The volume per atom of LaSnO (P4/nmm) as a function of share of Sn replaced by Pb: locating a target value

The aim here is to find the share of Sn replaced by Pb at which the volume per atom of LaSnO (P4/nmm) comes to 24.07 Å³, within 0.04 Å³. Each step is a HISS calculation run in the unnamed plane-wave code. Calculations are available only at 0, 25, 50, 75 and 100 %, so the answer has to be one of these settings.

The search opens with a run at 0 %, which gives 23.22 Å³. Starting from the end of the range gave a value that was too low. That leaves settings on one side only. With 50 % the result is 23.68 Å³. A straight line through the last two runs reaches the target at about 92 %. The nearest available setting is 100 %, which gives 24.06 Å³. We have thus reached 24.07 Å³ within the tolerance, and the search finishes here.